The candidates are 14 crystals of three elements. The goal is a refractive index at 589 nm with excitons of 2.49, within 0.04. We calculate the refractive index at 589 nm with excitons of one candidate after another, with G0W0+BSE in VASP 6.6.1. Before these calculations, the structures were relaxed with PBEsol. Known values of the mean atomic mass for all candidates:

```
candidate,structure,mean atomic mass (u)
TiSi3O8,Cmmm,21.68
Si5SnN8,I-4,26.51
Si3SnO8,Cmmm,27.58
AlAgS2,I-42d,49.74
NbAlF8,Amm2,27.19
HfSi5N8,I-4,30.78
Si3GeO8,Cmmm,23.74
Ca2MgS3,Immm,33.44
ScCrO3,R3c,28.99
NbGaF8,Cmmm,31.46
TaCu3S4,P-43m,62.48
ScNbO4,Cmmm,33.64
Mg2GeO4,spinel,26.46
Si3Ge3N8,R3,29.59
```

Earlier results for crystals of three elements help here. In these, the refractive index at 589 nm with excitons is mostly higher when the mean atomic mass is higher.

We begin with Si5SnN8 and get 2.24. The result is below the target. We pick a crystal with a higher mean atomic mass. This is ScNbO4, at 33.64 u. It gives 2.38. This is too low, so we need a higher mean atomic mass. AlAgS2 has 49.74 u. Its result is 2.49. This crystal matches the target. The search ends.